Target: effective hole mass equal to 0.9 mₑ within 0.1 mₑ, among 8 crystals of space group I4_1/amd that contain oxygen. Method WC, code SIESTA, one candidate per run.

For reference, here is the band gap of every candidate, taken from earlier calculations:

| candidate | band gap (eV) |
|---|---|
| SiGeO4 | 1.61 |
| ZrSiO4 | 4.56 |
| BaAg2O2 | 1.72 |
| HfSiO4 | 5.26 |
| BaAu2O2 | 1.60 |
| SnSiO4 | 1.76 |
| BaLi2O2 | 2.65 |
| BaCu2O2 | 1.44 |

For crystals of space group I4_1/amd that contain oxygen, previous results show a trend: larger band gap, mostly larger effective hole mass. The choice of candidates follows it.

Starting with SiGeO4, the effective hole mass comes out as 1.6 mₑ. The result is too high. BaCu2O2, whose band gap is 1.44 eV and so smaller, gives 0.9 mₑ. This crystal meets the target within the tolerance. Total: two runs.